**Strain along [001] under uniaxial stress needed for a target density of CoNi3Si2Ge2 (P4mm)**

Aim: find the strain along [001] under uniaxial stress at which the density of CoNi3Si2Ge2 (P4mm) reaches 7.590 g/cm³, within 0.004 g/cm³. Calculations with PBEsol in VASP answer this. The choice of setting is limited to -1.6, -0.8, 0, +0.8 and +1.6 %.

The search starts at -0.8 %. The result is 7.612 g/cm³.

The value so far is too high. Since stretching a crystal usually lowers its density, the next setting is 0 %. It gives 7.590 g/cm³.

This matches 7.590 g/cm³ within the tolerance. The search stops after two runs.